The question is at which biaxial strain in the (001) plane the strain normal to the plane of ZnSe (zinc blende) reaches 1.3 %, to within 0.2 %. We answer it by calculation with r2SCAN in VASP. It is worth stating the constraint explicitly: the only settings available for runs are -2, -1, +1 and +2 %.

We begin at +1 % and obtain -1.1 %. The value so far is too low. Since a crystal that is stretched in a plane usually gets thinner across it, the next setting should lie on the side this indicates, and so we take -2 %, which gives 2.3 %. A straight line through the last two runs reaches the target at about -1.1 %. The nearest available setting is -1 %, and it gives 1.2 %. That lies within the tolerance of the target, so the search ends here.